## Search over strain along [001] under uniaxial stress for a specified volume per atom of Li2IrO3 (C2/m)

The aim is to find the strain along [001] under uniaxial stress that brings the volume per atom of Li2IrO3 (C2/m) to 13.39 Å³, within a tolerance of 0.01 Å³. The calculations are carried out with SevenNet-0 in SevenNet. The accessible settings are limited to 0, +1, +2 and +3 %, and the answer is therefore confined to these values.

The series began at 0 %, with a result of 13.24 Å³. Given that stretching a crystal usually gives it more volume, a value that is too low indicates on which side the next setting should lie. Accordingly, +1 % was chosen and gave 13.31 Å³. A straight line through the last two runs reaches the target at about +2.1 %. The nearest available setting, +2 %, gave 13.39 Å³. This result falls within the accepted tolerance around the target of 13.39 Å³. No further setting was tested.